The question addressed here is at which strain along [111] under uniaxial stress the volume per atom of Mg2Si (antifluorite) comes to 21.338 Å³ within 0.020 Å³. Calculations with PBEsol in Quantum ESPRESSO 7.5 provide the answer. Runs can be carried out at 0, +1, +2 and +3 %, and at no other setting.

The search begins at 0 %, where the result is 21.076 Å³. The value obtained so far is too low. Since stretching a crystal usually gives it more volume, the next run uses +2 %, which gives 21.351 Å³. With the result inside the tolerance, the search is complete after two runs.